**Tuning the mean nearest-neighbour distance of Al5Ni2IrRu2 (P4mm) by biaxial strain in the (001) plane**

We want to find the biaxial strain in the (001) plane at which the mean nearest-neighbour distance of Al5Ni2IrRu2 (P4mm) reaches 2.5286 Å, within 0.0010 Å. To answer this, we run calculations with PBEsol in VASP. Our runs are limited to the settings 0, +0.75, +1.5 and +2.25 %.

We start at +1.5 % and obtain 2.5365 Å. The current value is too high, and stretching a crystal usually moves its atoms apart. The next setting is therefore +0.75 %. It returns 2.5286 Å. This meets the target of 2.5286 Å within the tolerance, and the search finishes after two runs.